Calculations with PBE in VASP were used to find the biaxial strain in the (001) plane giving ZrTiGe2O8 (P2) a mean nearest-neighbour distance of 1.911 Å, within 0.002 Å. The set of settings was fixed in advance at -1.5, -0.75, 0, +0.75 and +1.5 %, so runs could be made at these values only.

A first run at 0 % gave 1.930 Å. The result up to this point was too high, and stretching a crystal usually moves its atoms apart. The search therefore went on with −0.75 %, which gave 1.922 Å. From the last two runs, a linear estimate pointed to about −1.78 %. At −1.5 %, the nearest setting available, the result was 1.910 Å. That met the target of 1.911 Å within the tolerance, so the search stopped.

All runs described above are listed below in the order in which they were made.

\begin{tabular}{lr}
\hline
strain (\%) & mean nearest-neighbour distance (Å) \\
\hline
0 & 1.930 \\
-0.75 & 1.922 \\
-1.5 & 1.910 \\
\hline
\end{tabular}